The task is to find, among 10 crystals with the zinc-blende structure, one with a lattice thermal conductivity at 300 K of 147.22 W/(m K) within 10.00 W/(m K). The lattice thermal conductivity at 300 K is calculated with PET-MAD-S 1.6 in UPET, candidate by candidate. Earlier calculations have already provided the transverse speed of sound of every candidate:

| candidate | transverse speed of sound (km/s) |
|---|---|
| GaN | 4.2 |
| MgO | 4.2 |
| MgSe | 2.3 |
| InAs | 2.1 |
| AlP | 4.5 |
| SiGe | 3.5 |
| AlN | 6.4 |
| SiC | 7.3 |
| BeS | 5.3 |
| ZnTe | 2.1 |

Earlier results show that for crystals with the zinc-blende structure the transverse speed of sound and the lattice thermal conductivity at 300 K mostly rise together: a higher transverse speed of sound, a higher lattice thermal conductivity at 300 K. The choice follows this rule. The first calculation, for AlN, gives 298.33 W/(m K). This is too high, so next is a crystal with a lower transverse speed of sound: GaN, with 4.2 km/s. It gives 222.00 W/(m K). The result is above the target, so the next candidate has a lower transverse speed of sound. SiGe, at 3.5 km/s, gives 141.08 W/(m K). That matches the target of 147.22 W/(m K), so this crystal is the one sought. The search ends after three runs.